This record covers a search among 8 crystals that contain zinc for a volume per atom of 25.71 Å³ within 0.50 Å³. The volume per atom of each candidate was calculated individually, using PBEsol in GPAW. Known values of the mean atomic mass for the candidates are tabulated below.

| candidate | mean atomic mass (u) |
|---|---|
| Sc2ZnPb (P4/mmm) | 90.6 |
| Zn2AgSn (F-43m) | 89.3 |
| ZnCuTe2 (P3m1) | 96.0 |
| ZnCdGeO4 (Imma) | 44.9 |
| ZnCu2SnSeS3 (P1) | 60.8 |
| MgZnAgGe (F-43m) | 67.5 |
| LiZnPSe4 (I-4) | 59.9 |
| ZrZnO3 (I4/mcm) | 40.9 |

Earlier results for crystals that contain zinc showed that those with a higher mean atomic mass mostly had a larger volume per atom. This trend was used to choose the next candidate. The initial candidate, ZrZnO3, yielded a volume per atom of 12.23 Å³. To bring the value up, a higher mean atomic mass was needed. ZnCuTe2, at 96.0 u, was calculated and returned 25.82 Å³. This crystal matched the requirement, and the search ended after two runs.